Search over strain along [010] under uniaxial stress for a target volume per atom of ZnCd4HgTe6 (Pm)

The aim was to find the strain along [010] under uniaxial stress at which the volume per atom of ZnCd4HgTe6 (Pm) reached 33.367 Å³, within 0.010 Å³. This was answered with PBEsol calculations in Quantum ESPRESSO. Only the settings 0, +0.75, +1.5 and +2.25 % were available for the runs.

The run at 0 % came first and gave 33.284 Å³. Because stretching a crystal usually gives it more volume and the value so far was too low, the setting +1.5 % was tried next. It gave 33.440 Å³. The last two runs, joined by a straight line, met the target near +0.80 %. The next run used +0.75 %, as near as was available, and gave 33.362 Å³. This was close enough to 33.367 Å³, and the search was closed after three runs.

The table below records every run in the order in which it was carried out.

| strain (%) | volume per atom (Å³) |
|---|---|
| 0 | 33.284 |
| 1.5 | 33.440 |
| 0.75 | 33.362 |